# Matching a wanted minimum direct gap within crystals that contain oxygen

The 10 crystals that contain oxygen are searched for a minimum direct gap of 1.601 eV, within 0.090 eV, by calculating one candidate at a time with LDA in FLEUR. Structures had been relaxed with HSE06 before these calculations.

The table gives the mean atomic mass, already known, for every candidate.

| candidate | structure | mean atomic mass (u) |
|---|---|---|
| InAsO3 | R3m | 48 |
| SnO2 | Fd-3m | 50 |
| PbTiO3 | P4mm | 61 |
| Ca2GeO4 | I4/mmm | 31 |
| Li2O | Pnma | 10 |
| BaPb3O4 | I4mm | 103 |
| ZrO2 | P4_2/nmc | 41 |
| KTlO | C2/m | 86 |
| TiO2 | Pnma | 27 |
| GaAgO2 | R-3m | 52 |

In earlier results for crystals that contain oxygen, the minimum direct gap is mostly smaller where the mean atomic mass is higher. Candidates are chosen accordingly.

1. For GaAgO2, the first candidate, the minimum direct gap is 1.797 eV.
2. Too high. Next is PbTiO3, whose mean atomic mass is higher at 61 u, giving 2.867 eV.
3. The result for PbTiO3 goes the wrong way, showing that mean atomic mass is not all that counts. The search continues. Since the value is too high, the search moves to a higher mean atomic mass: KTlO (86 u), giving 1.605 eV.

The result is within the tolerance, and this crystal is the one sought.